# Which of the crystals that contain germanium has the effective electron mass I need

Goal: find which of 11 crystals that contain germanium comes to an effective electron mass of 0.34 mₑ, within 0.01 mₑ. I ran mBJ in VASP 6.6.1, one candidate after another. All structures come from an earlier relaxation with PBEsol.

The band gap of each candidate is already known from earlier calculations, and I list it in the table below.

| candidate | band gap (eV) |
|---|---|
| Na2MgGeO4 (C2/m) | 5.2 |
| HfGe3O8 (C2/m) | 3.8 |
| Si3Ge2SnN8 (C2) | 3.5 |
| NaLiMgGeO4 (C2/m) | 5.4 |
| Ge4SnTe2Se3 (R3m) | 0.4 |
| MgZnGe2O6 (Cm) | 3.5 |
| Si3GeAs4SeO (P1) | 0.8 |
| GeSn5N8 (Pm) | 1.4 |
| Mg8GeSn3 (Pm-3m) | 0.3 |
| Mg3In2GeO8 (Cm) | 3.8 |
| MgGa2GeN4 (Pmm2) | 2.2 |

The choice follows a trend seen earlier among crystals that contain germanium, where a larger band gap mostly goes with a larger effective electron mass.

I started with MgGa2GeN4, which gives 0.26 mₑ. That is too low, so next is a crystal with a larger band gap: Si3Ge2SnN8, with 3.5 eV. It gives 0.34 mₑ. That is close enough to 0.34 mₑ, so the search ends with this crystal.